**Finding the biaxial strain in the (0001) plane that gives Na3Sb (P6_3/mmc) a set minimum direct gap**

For Na3Sb (P6_3/mmc), we search for the biaxial strain in the (0001) plane that brings the minimum direct gap to 0.981 eV. A result within 0.005 eV counts as a match. The method is r2SCAN, and the program is GPAW. The runs are limited to -2, -1, 0, +1 and +2 %.

We start at -1 %. The result is 1.006 eV. The result is too high. One run is not enough to show the direction. So we also run at -2 %, which gives 1.024 eV.

From the last two runs, a straight line puts the target near +0.4 %. We use 0 %, which is nearest. This gives 0.981 eV. So the target of 0.981 eV is met within the tolerance. It took three runs.

The next table shows every run in the order it was done.

| strain (%) | minimum direct gap (eV) |
|---|---|
| -1 | 1.006 |
| -2 | 1.024 |
| 0 | 0.981 |